Adjusting the biaxial strain in the (001) plane to reach a required volume per atom of RbMnF3 (cubic perovskite)

For RbMnF3 (cubic perovskite), the biaxial strain in the (001) plane is sought at which the volume per atom comes to 14.98 Å³ (within 0.04 Å³). Calculations with AM05 in SIESTA were used for this. Apart from -2, -1, 0, +1 and +2 %, no settings are accessible to the runs.

The initial run was done at -2 % and yields 14.83 Å³. The value so far is too low. Since stretching a crystal usually gives it more volume, the next run uses 0 %, which gives 15.21 Å³.

The linear estimate based on the last two points is about -1.2 %. Since -1 % is the nearest setting that can be used, it was run next and yields 15.00 Å³. That lies within the tolerance, and no further runs were needed.